Search over biaxial strain in the (110) plane for a prescribed volume per atom of Co3Ni2Si10 (I4/mmm)

The aim here is to find the biaxial strain in the (110) plane for which Co3Ni2Si10 (I4/mmm) has a volume per atom of 12.830 Å³, to within 0.020 Å³. Calculations were carried out with VASP 6.6.1 at the PBE level. Runs are available at -2.4, -1.6, -0.8 and 0 % and at no other settings.

Starting at -2.4 %, we obtain 12.711 Å³.

Because stretching a crystal usually gives it more volume, a result that is too low points towards -0.8 %. The calculation at that setting gives 12.867 Å³.

The results at -2.4 % and -0.8 % enclose the target. A run at the intermediate setting -1.6 % gives 12.788 Å³.

Although the target of 12.830 Å³ is bracketed by the results for the adjacent settings -1.6 % and -0.8 %, both lie outside the tolerance. Of the two, -0.8 % gives the closer value, 12.867 Å³. Linear interpolation suggests that the target would be reached at roughly -1.17 %.

A full record of the runs, in the order in which they were made, is given below.

| strain (%) | volume per atom (Å³) |
|---|---|
| -2.4 | 12.711 |
| -0.8 | 12.867 |
| -1.6 | 12.788 |